In this protocol the pressure is varied until the minimum direct gap of Zn4TeS3 (Cm), calculated with HSE06@PBE in GPAW 26.7.0, matches 1.772 eV within 0.020 eV. The crystal structures were taken from an earlier relaxation with PBE. Within the present set of calculations, the setting can take only the values 0, 2, 4, 6 and 8 GPa, and values in between are not accessible.

We begin at 0 GPa, where the calculation yields 1.693 eV. The extreme setting used in the first run produced a value that was too low, which leaves only one side of the range open. The run with 2 GPa follows and gives 1.785 eV.

Since this falls inside the tolerance, the search ends, after two runs in total. Interpolation between the results places the exact value of 1.772 eV at about 1.72 GPa.